The volume per atom of crystals of four elements: locating a crystal with a wanted value

The question is which of 11 crystals of four elements has a volume per atom of 30.90 Å³, within 0.60 Å³. It is answered by calculating the volume per atom of the candidates one by one, with PBE+D3(BJ) in CP2K.

The mean atomic mass of each candidate is already known and is listed in the following table.

\begin{tabular}{lrr}
\hline
candidate & structure & mean atomic mass (u) \\
\hline
BaSrCa4F12 & C2/m & 34.07 \\
Ga2SbAsN2 & I-4m2 & 60.69 \\
AlInSbAs & P3m1 & 84.62 \\
AlB5Sb3N3 & C2 & 40.69 \\
CaCuSnO4 & I4mm & 40.90 \\
Al2In2Sb3As & Amm2 & 90.48 \\
Al2In4SbP5 & Pm & 65.82 \\
BiSb3Te4Se2 & Cm & 124.26 \\
ZnAl2P2I2 & Fmm2 & 62.16 \\
InBSbN & R3m & 65.35 \\
LuAgSeS & I4\_1md & 98.47 \\
\hline
\end{tabular}

From earlier results it is known that, for crystals of four elements, the volume per atom is mostly larger when the mean atomic mass is higher. This rule, which is limited to crystals of four elements, is followed here. A value of 28.95 Å³ is obtained for AlInSbAs, the first candidate. A higher mean atomic mass should bring the value up, so Al2In2Sb3As is chosen, with 90.48 u. Its result is 30.44 Å³. This crystal is therefore the one that was looked for, and the search is complete.